**A crystal of required effective electron mass, sought among crystals of space group R3m**

The task is to find, among 13 crystals of space group R3m, one with an effective electron mass of 0.57 mₑ to within 0.05 mₑ. Candidates are calculated one by one with PBEsol in the unnamed code. The following table gives, for each candidate, the minimum direct gap as found in earlier calculations.

| candidate | minimum direct gap (eV) |
|---|---|
| Si7Ge3 | 1.082 |
| ZnSe | 1.256 |
| Al5Sb4As | 0.419 |
| Ti3CO8 | 2.759 |
| Al4In3As4P3 | 0.836 |
| AlGa4As5 | 0.591 |
| Ti2Pt2SiGe | 1.197 |
| CaAsCN | 1.472 |
| CaPCN | 1.742 |
| Mg2TeSe | 1.667 |
| Al3GaInAs5 | 0.470 |
| MgZn4O5 | 0.906 |
| Zn3GaInO6 | 1.002 |

For crystals of space group R3m, earlier calculations indicate that the effective electron mass is mostly larger where the minimum direct gap is larger. The selection of candidates follows this trend. The first candidate is Al3GaInAs5, with an effective electron mass of 0.06 mₑ. The result falls short of the target. The next candidate is therefore Ti2Pt2SiGe, whose minimum direct gap is larger at 1.197 eV, and it yields 0.54 mₑ. That result is within the tolerance, and this crystal is therefore the one sought.